Our aim was to locate the biaxial strain in the (0001) plane at which Ga2Ge2Te5 (P-3m1) has a mean nearest-neighbour distance of 2.84 Å, allowing a deviation of 0.01 Å, and we did this through a series of r2SCAN+rVV10 calculations in the unnamed plane-wave code. Only the settings -2.4, -1.2, 0, +1.2 and +2.4 % were available for runs, and no values between them have been computed.

The search opened with a run at 0 %, which gave 2.81 Å. The value obtained so far was too low, and since stretching a crystal usually moves its atoms apart, the search moved to +1.2 %, which gave 2.82 Å. From a linear estimate based on the last two runs we expected the target at about +3.6 %, so we ran at +2.4 %, the closest setting available, and obtained 2.84 Å. The result matches the target of 2.84 Å within the tolerance, and with three runs made the search was finished.